**Which of the crystals that contain neodymium has the elastic constant C11 we want**

I used PET-OMat-S in UPET 0.3.1 to find which of 14 crystals that contain neodymium reaches an elastic constant C11 of 356 GPa. The tolerance was 10 GPa, and each run covered one candidate. The mean nearest-neighbour distance of every candidate is already known from earlier calculations. I have listed them below.

```
candidate          structure  mean nearest-neighbour distance (Å)
Nd2GaAu2Bi             P-6m2                                2.916
NdFeCuSi3              P-6m2                                2.527
NdFeS3      cubic perovskite                                2.461
NdSn2Pb               P4/mmm                                3.417
NdFeAgSi3              P-6m2                                2.583
NdAlO3                  R-3c                                2.012
NdB6                   Pm-3m                                1.848
RbNdMgHg               F-43m                                3.515
LiNdMgHg               F-43m                                3.159
LiNd2AgSb4             P-4m2                                3.009
NdNiO3      cubic perovskite                                2.069
LaNdCrGa6              F-43m                                2.668
LaNdBi2                 R-3m                                3.285
NdIrGe3                 I4mm                                2.592
```

For crystals that contain neodymium, earlier results link the two properties in opposite directions. Those with a larger mean nearest-neighbour distance mostly have a lower elastic constant C11. I picked candidates on that basis.

The first candidate is LiNdMgHg. Its elastic constant C11 comes out as 44 GPa. The result is below the target. I moved to a crystal with a smaller mean nearest-neighbour distance, NdAlO3 with 2.012 Å. It comes out at 355 GPa. That settles it, after two runs in total.